Ga3AlAs4 (Amm2): vary strain along [001] under uniaxial stress until the minimum direct gap is 0.41 eV (tolerance 0.01 eV). Calculated with PBEsol using SIESTA. Input structures: relaxed with PBE. Runs are available only at -4.5, -3, -1.5 and 0 %.

Start at 0 %. Result: 0.43 eV. Result of the first run is above the target. That run already sat at the limit of the range, so the search can only move one way. -1.5 % gives 0.41 eV. The result is close enough to 0.41 eV. Search ends.